**The lattice parameter b of TiNbGe4 (F222) as a function of pressure**

The question is which pressure gives TiNbGe4 (F222) a lattice parameter b of 8.4552 Å, within 0.0200 Å. Runs at several settings with PET-OMAD-S in UPET 0.3.1 answer it. For reference, the available settings are 0, 5, 10 and 20 GPa, and no others.

Starting at 0 GPa, the calculation gives 8.5724 Å.

The current value is too high. From physics, pressure usually shortens the lattice parameters, so the search steps to 5 GPa. This gives 8.4452 Å. The result meets the target within the tolerance, which ends the search after two runs.